# A worked example: thickness of a film with (11-20) faces and the work function of LaI (NiAs type)

Our question: at what thickness of a film with (11-20) faces does the work function of LaI (NiAs type) reach 2.48 eV, within 0.02 eV? We answer it with r2SCAN+rVV10 calculations in the unnamed code. The available settings are 4, 6, 8 and 9.9 Å. No values in between can be computed here.

First try: 8 Å. This gives 2.32 eV. We are too low, and one point says nothing about the slope. Next we run at 6 Å, and get 2.47 eV. That meets the tolerance. No further runs are needed.